Which of 11 crystals with the rock-salt structure had a minimum direct gap of 2.259 eV, to within 0.200 eV, was determined by calculating one candidate at a time with rev-vdW-DF2 in CP2K.

Each candidate was listed with its mean atomic mass, which was known beforehand.

```
candidate,mean atomic mass (u)
KF,29
SrSe,83
AlN,20
SnTe,123
CsF,76
CaO,28
LiCl,21
CsH,67
NaF,21
RbH,43
SrTe,108
```

For crystals with the rock-salt structure, earlier results showed that the minimum direct gap was mostly smaller where the mean atomic mass was higher. The search made use of this.

SnTe was calculated first and gave 0.182 eV. Since the value was below the target, the search moved to a lower mean atomic mass with SrSe, at 83 u, which gave 2.674 eV. The result exceeded the target, and SrTe, whose mean atomic mass was 108 u, was chosen for its higher mean atomic mass. It gave 2.389 eV. The result matched the target of 2.259 eV within the tolerance, so this crystal was the one sought.